We sought the strain along [010] under uniaxial stress at which the transverse strain of Fe4Co3Ni (Cmmm) reaches -0.3 %, within 0.1 %, using PBE calculations in VASP 6.6.1. Runs can be performed at -1.5, -0.75, +0.75 and +1.5 %, and at no other setting.

A first calculation at -1.5 % yielded 0.6 %. So far the result is too high. It is known that a crystal that is stretched in one direction usually shrinks across it. The search therefore moves to +0.75 %. There the value is -0.3 %. This meets the tolerance. In total, the search required two runs.